### Crystals of space group Fm-3m: screening for a target lattice parameter a

Target for this search: a lattice parameter a of 8.450 Å, within 0.100 Å, among 17 crystals of space group Fm-3m. The candidates are calculated one by one with RPBE in SIESTA. As a guide, the mean atomic mass of each candidate is tabulated below.

| candidate | mean atomic mass (u) |
|---|---|
| Cs6TeSF2 | 99.5 |
| ZrMnF6 | 32.5 |
| Cs2NaLaCl6 | 64.0 |
| Ba2TaAlO6 | 57.9 |
| ZrNiF6 | 33.0 |
| Sr3In | 94.4 |
| Cs2CdHgCl6 | 79.2 |
| Cs2PbCl6 | 76.2 |
| K2NbSbO6 | 38.9 |
| Ba2SnPbO6 | 69.7 |
| La3In | 132.9 |
| Cs2LaAgCl6 | 72.5 |
| Cs2LaTlCl6 | 82.2 |
| K2CuBiBr6 | 83.0 |
| ZrNbCl6 | 49.6 |
| Ba2TiSnO6 | 53.7 |
| Ba2ScNbO6 | 50.9 |

The choice is guided by a trend seen in earlier results for crystals of space group Fm-3m: where the mean atomic mass is higher, the lattice parameter a is mostly larger as well.

Starting with Ba2SnPbO6, the result was 8.697 Å.

Too high. Following the rule of thumb, Cs2NaLaCl6 was chosen next for its lower mean atomic mass of 64.0 u, and it gave 11.319 Å.

The result for Cs2NaLaCl6 moved away from the target, contrary to the rule of thumb. The mean atomic mass is evidently not the sole factor. The search continues. As the value is too high, the search moved to a lower mean atomic mass, choosing ZrMnF6 (32.5 u). The calculation gave 8.395 Å.

This identifies the crystal in question, and no further candidates were examined.